Solution: choosing the thickness of a film with (100) faces that gives ZnGeN2 (Pna2_1) its wanted surface energy

The task is to find the thickness of a film with (100) faces at which ZnGeN2 (Pna2_1) has a surface energy of 1.688 J/m², within 0.002 J/m². The runs use PET-OMAD-S in UPET 0.3.1. At settings other than 5.5, 8.3, 11 and 13.8 Å, no runs are possible.

To begin, 8.3 Å is tried, giving 1.667 J/m². One run cannot tell which way raises the value, so the next is at 11 Å. It gives 1.688 J/m². That result is close enough to the target of 1.688 J/m², and the search stops after two runs.